## Screening crystals of space group R3m for a target effective hole mass

Which of 13 crystals of space group R3m has an effective hole mass of 0.810 mₑ, to within 0.030 mₑ? To answer this, candidates are calculated one after another with PBE in VASP. For each candidate, the band gap is available from earlier calculations. The values are as follows.

| candidate | band gap (eV) |
|---|---|
| Zn4SeS3 | 1.442 |
| B5P4N | 0.905 |
| Sc4Al2GaN7 | 0.695 |
| Mg4Si3SnN8 | 0.817 |
| Al5BiSb4 | 0.703 |
| Al8P7N | 0.776 |
| SrCaBr3Cl | 4.298 |
| Al4InAs2P3 | 1.348 |
| Al5SbAs3P | 0.556 |
| Li4CuAgP2 | 0.650 |
| GeS | 0.505 |
| Pb7SeS6 | 0.983 |
| Zn4Te2SeS | 0.377 |

Earlier results for crystals of space group R3m show that those with a larger band gap mostly have a larger effective hole mass. This guides the choice of candidates.

Starting with Al5SbAs3P, one obtains an effective hole mass of 0.274 mₑ. As the result falls short of the target, the next candidate should have a larger band gap. Al4InAs2P3, at 1.348 eV, is chosen and yields 0.299 mₑ. Since the result is too low, the search moves to a larger band gap. The candidate Zn4SeS3, whose band gap is 1.442 eV, gives 0.362 mₑ. The value is below the target. A larger band gap is therefore sought, and SrCaBr3Cl (4.298 eV) is calculated next, giving 0.913 mₑ. On the basis of the results so far and the rule that guided the search, the wanted crystal should have a band gap between 1.442 eV and 4.298 eV. None of the remaining untried candidates lies in that range, so the search ends here without a match. The closest result was that of SrCaBr3Cl, with 0.913 mₑ.